Among 13 crystals that contain potassium, we look for an elastic constant C44 of 91.98 GPa within 2.00 GPa, computing each candidate with PET-OMAD-S in UPET. Earlier calculations give the volume per atom for every candidate, as the following table shows.

```
candidate         volume per atom (Å³)
K2Ba3Sr2Ca (R3m)                 57.16
K2Be2AsP (P-6m2)                 21.23
KZnP (P6_3/mmc)                  23.73
KSnP (P6_3/mmc)                  30.55
KInBr2 (P-3m1)                   34.96
KSnSb (P6_3mc)                   35.57
K3W4O12 (Im-3m)                  12.42
KH (rock salt)                   22.03
KLiS (P4/nmm)                    20.98
KLaO2 (R-3m)                     17.97
KNaAl2Ge2 (P4mm)                 23.46
KInSe2 (I4/mcm)                  27.64
K4PbTe3 (I4/mcm)                 35.42
```

Among crystals that contain potassium, a larger volume per atom has mostly gone together with a lower elastic constant C44 in earlier results, and the search makes use of this. For KInBr2, the first candidate, we obtain an elastic constant C44 of 10.73 GPa. The result lies below the target. We move to a smaller volume per atom and choose K3W4O12 (12.42 Å³), which yields 91.36 GPa. This crystal is the one the search looks for, and the search ends after two runs.